# A beginner's guide to choosing among antimony-doped crystals by change in volume per atom

Which of 10 antimony-doped crystals has a change in volume per atom of 1.8 %, within 0.2 %? We calculate the change in volume per atom with HSE06 in the unnamed plane-wave code, one candidate at a time. The table below lists the distance to the site's neighbours of each candidate, taken from earlier calculations.

```
candidate    crystal structure                      defect  mean distance to neighbours (Å)
La2CuO4                 I4/mmm  Sb-doped, cell of 35 atoms                            2.085
NbS                  NiAs type  Sb-doped, cell of 48 atoms                            2.632
In4CuAg3Te8                P-4  Sb-doped, cell of 32 atoms                            2.735
Mg3Pb4Se4S3                R3m  Sb-doped, cell of 42 atoms                            2.981
ZnSiN2                  Pna2_1  Sb-doped, cell of 32 atoms                            2.042
SrAgBiSe3               P2_1/m  Sb-doped, cell of 24 atoms                            2.922
MgSiN2                  Pna2_1  Sb-doped, cell of 32 atoms                            2.397
Ti2Sn                 P6_3/mmc  Sb-doped, cell of 36 atoms                            2.906
Sn3Pb3Se5S                P3m1  Sb-doped, cell of 48 atoms                            2.924
Y5Si3                 P6_3/mcm  Sb-doped, cell of 32 atoms                            3.266
```

A useful pattern from earlier results: among antimony-doped crystals, a larger distance to the site's neighbours mostly comes with a smaller change in volume per atom. We will use this as a guide.

Starting with Sb-doped Ti2Sn, we get a change in volume per atom of 0.0 %. To bring the value up toward the target, we try Sb-doped NbS, with a smaller distance to the site's neighbours of 2.632 Å. The result is 1.8 %. This is within the tolerance of the target, so this crystal is the one we were looking for.